## Search among crystals of space group R3m for a target band gap

Which of 14 crystals of space group R3m has a band gap of 1.29 eV, within 0.05 eV? Candidates are calculated one by one, using PW91 in Quantum ESPRESSO. The geometries used here are those obtained from an earlier relaxation with PBEsol. Known values of mean atomic mass for the candidates are as follows.

| candidate | mean atomic mass (u) |
|---|---|
| Cs2SI3Br3 | 102 |
| TiCdSb2 | 101 |
| TiCdAs2 | 78 |
| SiC | 20 |
| Al2AsP | 40 |
| AlInAsP | 62 |
| InAuP2 | 93 |
| InBSbP | 70 |
| SiGe6Sn3 | 82 |
| TiCdP2 | 56 |
| ZrHfCN | 74 |
| MgCdSeS | 62 |
| CdHgSeS | 106 |
| ScInN2 | 47 |

In crystals of space group R3m, earlier calculations show the band gap tending to be smaller when the mean atomic mass is higher. Candidates are chosen with this in mind.

We began with CdHgSeS, which gives 0.00 eV. This is below the target, so a crystal with a lower mean atomic mass was chosen next: ScInN2, whose mean atomic mass is 47 u. It gives 1.32 eV. That matches the target of 1.29 eV, so this is the crystal being looked for.